# Finding the biaxial strain in the (001) plane that gives NbC (rock salt) a chosen in-plane stress

For NbC (rock salt), an in-plane stress of −12.240 GPa is targeted, with a tolerance of 1.000 GPa. The biaxial strain in the (001) plane is varied, and each setting is calculated with revPBE in Quantum ESPRESSO. The search is restricted to -1.6, -0.8, +0.8 and +1.6 %, since runs are possible at these settings alone.

The initial setting is +0.8 %. It gives 5.159 GPa. It is known that more stretching needs more tensile stress. With the current value too high, this fixes the side on which the next setting lies. The run at −0.8 % gave −5.745 GPa. Drawing a straight line through the last two points places the target near −1.75 %. At −1.6 %, the nearest setting, the result is −12.228 GPa. The result meets the target of −12.240 GPa within the tolerance. No further run is needed, and the search ends after three runs.

The table that follows records each run in the sequence in which it was performed.

```
strain (%)  in-plane stress (GPa)
0.8                         5.159
−0.8                       −5.745
−1.6                      −12.228
```